We search 14 crystals that contain tin for a maximum zone-centre phonon frequency without LO shift of 224 cm⁻¹, allowing a tolerance of 20 cm⁻¹. Each candidate is treated individually with the unnamed code at the PBEsol level. The following table gives the bulk modulus of the candidates, taken from previous calculations.

| candidate | bulk modulus (GPa) |
|---|---|
| ZnGa2SnN4 (I-42m) | 167.5 |
| InNiSn (I4/mmm) | 87.5 |
| MoSnO4 (Cmmm) | 210.9 |
| Ni5AuSn6 (R-3) | 123.4 |
| Y2Al3SiSn (Cm) | 81.3 |
| Cu2ZnSnS4 (I-42m) | 79.8 |
| Si5Sn (R32) | 85.3 |
| MgSn2Sb2 (R-3m) | 46.8 |
| AlCu2Sn3 (Fmm2) | 81.0 |
| Ba2SnPbO6 (P4/mmm) | 128.1 |
| HfSnO3 (cubic perovskite) | 176.8 |
| Si14GeSn (P-42m) | 87.4 |
| Sn5PbS6 (C2/m) | 59.6 |
| Si2GeSnC2 (I-4m2) | 126.3 |

As earlier results for crystals that contain tin show, candidates whose bulk modulus is higher usually have a maximum zone-centre phonon frequency without LO shift that is higher as well. The search is steered by this trend. The search starts with Si2GeSnC2, which gives 607 cm⁻¹. This result is too high, so a crystal with a lower bulk modulus is chosen next: MgSn2Sb2, with a bulk modulus of 46.8 GPa. It gives 173 cm⁻¹. The linear estimate based on the preceding two results gives a bulk modulus of roughly 56.1 GPa. We therefore calculate Sn5PbS6 (59.6 GPa), the closest remaining candidate, and obtain 228 cm⁻¹. With this result, the desired crystal has been found after three runs in total.